Finding the pressure at which Ru2AsS (Pmm2) reaches a chosen volume per atom

This part asks at which pressure the volume per atom of Ru2AsS (Pmm2) comes to 14.361 Å³, with a tolerance of 0.060 Å³. To answer this, calculations were run with PBEsol in CP2K. Only a fixed set of settings is available for the runs, namely 0, 5, 10 and 15 GPa.

A first run is made at 0 GPa, and it gives 15.159 Å³. At this stage the value is too high. Since pressure lowers the volume per atom, the search moved to 5 GPa, and the calculation there gave 14.743 Å³. From the last two runs, a straight line would reach the target near 9.6 GPa. Since the nearest available setting is 10 GPa, the next run uses it and gives 14.382 Å³. Since this lies within the tolerance, no further runs are needed.